At which pressure does the lattice parameter a of InCuH2O2 (P-4m2) come to 4.8053 Å, within 0.0070 Å? Calculations with PBE, run in VASP, are used to settle this. Calculations are limited to a fixed set of settings, namely 0, 2, 4, 6 and 8 GPa.

The search begins at 8 GPa, where the calculation gives 4.7096 Å. The latest result is too low. The next setting is taken from the side indicated by the fact that pressure usually shortens the lattice parameters, so the search proceeds to 4 GPa, where the value is 4.7722 Å. The linear estimate from the last two runs is about 1.9 GPa. Taking the nearest available setting, 2 GPa, the calculation gives 4.8084 Å. With this, the target of 4.8053 Å is met within the tolerance, and no further runs are needed.